The question addressed here is what biaxial strain in the (001) plane gives LaS (rock salt) a volume per atom of 26.217 Å³, to within 0.090 Å³. Each step is a calculation with r2SCAN, carried out in the unnamed plane-wave code. The available settings are limited to -2, -1, 0, +1 and +2 %.

At 0 %, the starting point, the result is 25.525 Å³.

The value so far is too low. Since stretching a crystal usually gives it more volume, the next run used +1 %, which gave 25.980 Å³.

The direction was correct but the step too short. A run at +2 % returns 26.434 Å³.

The search ends without a match. The target of 26.217 Å³ lies between the results for +1 % and +2 %, which are neighbours among the available settings, yet both are outside the tolerance. +2 % comes closest with 26.434 Å³. Interpolating linearly gives roughly +1.5 %.